The question is which of 8 crystals that contain indium has an effective hole mass of 0.11 mₑ, within 0.01 mₑ. The effective hole mass was calculated for one candidate at a time, with PBE+D3(BJ) in GPAW with local orbitals. From earlier calculations, the band gap is already available for all candidates:

\begin{tabular}{lr}
\hline
candidate & band gap (eV) \\
\hline
Ga3InSe4 (P1) & 0.7 \\
GaInSe2 (R3m) & 0.3 \\
InBi2SbSe6 (Cm) & 0.5 \\
InBi2SbTeSe5 (Cm) & 0.4 \\
In2SeS (R3m) & 0.5 \\
GaIn3Se4 (P1) & 0.8 \\
GaIn3Se2S2 (P3m1) & 0.6 \\
GaInS2 (P3m1) & 0.9 \\
\hline
\end{tabular}

For crystals that contain indium, previous results indicate that the band gap and the effective hole mass tend to rise together: where the band gap is larger, the effective hole mass is mostly larger as well. This informs the order of candidates.

The first candidate is InBi2SbTeSe5, with a calculated effective hole mass of 0.20 mₑ. That is too high, so the next candidate should have a smaller band gap: GaInSe2, at 0.3 eV. It gave 0.11 mₑ. That matches the target of 0.11 mₑ, so this crystal is the one looked for.